Among 16 crystals of space group P3m1, one with an effective electron mass of 0.30 mₑ (tolerance 0.03 mₑ) is sought. Candidates are calculated one after the other with PBE in VASP. For each candidate, the band gap is already known from previous calculations. The values are:

```
candidate    band gap (eV)
BeCd3SeS3             0.99
BeCd3Te2Se2           0.40
YScBi2O6              1.94
ScCuS2                0.88
Be3Cd3Se5S            0.94
GeSn3O8               1.39
AlCuNCl               1.95
Al2GaSb3              0.37
Ga6As5P               0.33
Zn5HgTe6              0.36
AlGa2In3P6            0.47
MgCd2TeSe2            0.69
RbKGeF6               5.77
Al5Ga2BN8             2.92
Mg6SeS5               2.69
AlBP2                 0.48
```

Since earlier results for crystals of space group P3m1 show that a larger band gap mostly goes with a larger effective electron mass, the band gap serves as a guide in this search.

Starting with RbKGeF6, we obtain an effective electron mass of 0.66 mₑ.

That is above the target, so we choose Al5Ga2BN8, whose band gap of 2.92 eV is smaller. It gives 0.31 mₑ.

This crystal therefore meets the requirement, which completes the search.